# Searching among crystals of space group I-4 that contain nitrogen for a chosen minimum direct gap

The task is to pick, from 9 crystals of space group I-4 that contain nitrogen, a crystal with a minimum direct gap of 3.416 eV within 0.070 eV. We calculate the minimum direct gap with optB88-vdW in SIESTA 5.4.2, one candidate at a time.

For each candidate the formation energy is already known from earlier calculations. These values are collected below.

| candidate | formation energy (eV/atom) |
|---|---|
| Zn2AlPN4 | -1.038 |
| ScZn2PN4 | -1.088 |
| Mg2SiGeN4 | -1.136 |
| Cd2SiGeN4 | -0.500 |
| Ba2SiGeN4 | -1.097 |
| Zn2InPN4 | -0.571 |
| Sr2SiGeN4 | -1.197 |
| Ca2SiGeN4 | -1.277 |
| Zn2GaPN4 | -0.756 |

Since earlier results for crystals of space group I-4 that contain nitrogen show that a higher formation energy mostly goes with a smaller minimum direct gap, this trend serves as a guide in the search. A first calculation for Ba2SiGeN4 yields a minimum direct gap of 2.584 eV. Since the result is too low, we move to Ca2SiGeN4, whose formation energy of -1.277 eV/atom is lower. Its result is 3.565 eV. The last two results, taken along a straight line, point to a formation energy of about -1.250 eV/atom. Among those left, Sr2SiGeN4 with -1.197 eV/atom is nearest, and it gives 3.406 eV. This crystal is the one we were looking for, found after three runs.